At which biaxial strain in the (100) plane does the in-plane stress of NbAs (I4_1md) come to 5.5 GPa, within 0.5 GPa? This is found out here by a series of calculations with HISS+SOC, carried out in the unnamed plane-wave code. Calculations can be run only at the following settings: -2.4, -1.2, +1.2 and +2.4 %.

A value of 6.4 GPa is found in the first run, which is made at +2.4 %. A value that is too high has been obtained. As more stretching needs more tensile stress, the next run is made at +1.2 %. This run yields 3.8 GPa. No available setting gives a result within the tolerance. The target, 5.5 GPa, falls between the results of +1.2 % and +2.4 %, which are adjacent settings. Of these, +2.4 % comes closest, with 6.4 GPa. If a straight line is drawn between the two results, it meets the target at roughly +2.0 %.